**Adjusting the share of Si replaced by Ge to reach a target volume per atom in SiC (P6_3mc)**

For SiC (P6_3mc), the aim was to find the share of Si replaced by Ge at which the volume per atom reaches 10.300 Å³, to within 0.080 Å³. The calculations were made with PBEsol in the unnamed code. Please keep in mind that the runs are restricted to 0, 25, 50, 75 and 100 %.

The starting point was 75 %, where the result was 11.480 Å³. Since the value was too high and the direction was not yet known, I made a second run at 100 %, obtaining 11.879 Å³. Drawing a straight line through the last two results, one arrives at about 1 %. The closest setting available is 0 %, and it gave 10.334 Å³. At 0 % the value of 10.334 Å³ meets the target of 10.300 Å³, and the search was complete after three runs.